# Pressure and the band gap of MgZnSi2N4 (Pc)

The pressure required for MgZnSi2N4 (Pc) to have a band gap of 3.875 eV, within a tolerance of 0.030 eV, is found through a series of PBEsol calculations in VASP. Calculations are available only at the settings 0, 5, 10 and 20 GPa.

At 0 GPa, the initial run gives 3.504 eV.

The value from the first run, made at the end of the available range, is too low. The search accordingly moves to the settings that remain on one side, beginning with 10 GPa, which gives 3.870 eV.

This is within the tolerance, and the search ends after two runs.